We are looking for a crystal among 11 crystals of space group P3m1 whose maximum zone-centre phonon frequency without LO shift is 329 cm⁻¹, give or take 7 cm⁻¹. Each candidate is calculated separately with PBE+D3(BJ) in the unnamed code.

Earlier calculations give the bulk modulus for each of the candidates, as listed below.

| candidate | bulk modulus (GPa) |
|---|---|
| Mo4Te3Se4S | 53.29 |
| Sn3SeS5 | 35.11 |
| Ga4Se3S | 31.61 |
| Hf4SeS7 | 38.35 |
| In4Se3S | 27.49 |
| Al4Se3S | 31.50 |
| ReWSeS3 | 51.16 |
| Zr2Te3Se | 34.81 |
| ReWTeS3 | 62.04 |
| GaIn3Se4 | 27.47 |
| Ge2Se3S | 38.78 |

Among crystals of space group P3m1, a higher bulk modulus mostly goes with a higher maximum zone-centre phonon frequency without LO shift, according to earlier results. That helps us decide which candidate to try.

The first candidate is Mo4Te3Se4S, and its maximum zone-centre phonon frequency without LO shift comes out as 406 cm⁻¹. Too high. We pick Ge2Se3S, whose bulk modulus is lower at 38.78 GPa, and obtain 347 cm⁻¹. The last two results give a linear estimate of about 34.35 GPa for the bulk modulus. Of the crystals still left, Zr2Te3Se is closest at 34.81 GPa. Its result is 233 cm⁻¹. From a straight line through the last two results, the target should sit at a bulk modulus of about 38.15 GPa. Hf4SeS7, with 38.35 GPa, is the nearest remaining candidate and gives 328 cm⁻¹. This is the one we were looking for, found after four runs.